### The transverse speed of sound across crystals that contain phosphorus and the search for a target value

The study searches 12 crystals that contain phosphorus for one with a transverse speed of sound of 2.853 km/s, within 0.070 km/s. We compute the transverse speed of sound for one candidate after another, using r2SCAN in the unnamed plane-wave code. Each candidate already has a calculated mean nearest-neighbour distance, shown in the table.

```
candidate	mean nearest-neighbour distance (Å)
TaWMoP3 (P3m1)	2.4693
CsCd4P3 (R-3m)	2.7334
Th2AsP (P4/mmm)	3.1231
CaCdGeP2 (P6_3mc)	2.5880
Al3CuP2Te2 (P-4m2)	2.4572
SnP (rock salt)	2.7764
La5As4P (Immm)	3.0761
Al4AsP3 (Amm2)	2.3819
Al3CuP2Se2 (P-4m2)	2.3836
HfTiPC (P4/mmm)	2.3579
GaPO4 (I-4)	1.5823
Al3CuP2S2 (P-4m2)	2.3210
```

Earlier results for crystals that contain phosphorus show that those with a larger mean nearest-neighbour distance mostly have a lower transverse speed of sound. This guides the choice of candidates.

Th2AsP comes first and gives 1.933 km/s.

The result falls short of the target. We therefore pick CaCdGeP2, whose mean nearest-neighbour distance is smaller at 2.5880 Å, and obtain 2.689 km/s.

A linear estimate from the last two results suggests a mean nearest-neighbour distance of about 2.4719 Å. Among those left, TaWMoP3 is nearest, at 2.4693 Å. Its result is 3.672 km/s.

The search rule, applied to the results so far, puts the mean nearest-neighbour distance of the wanted crystal between 2.4693 Å and 2.5880 Å. No remaining candidate has a mean nearest-neighbour distance in that window, so the screening stops here. The nearest value comes from CaCdGeP2, with 2.689 km/s.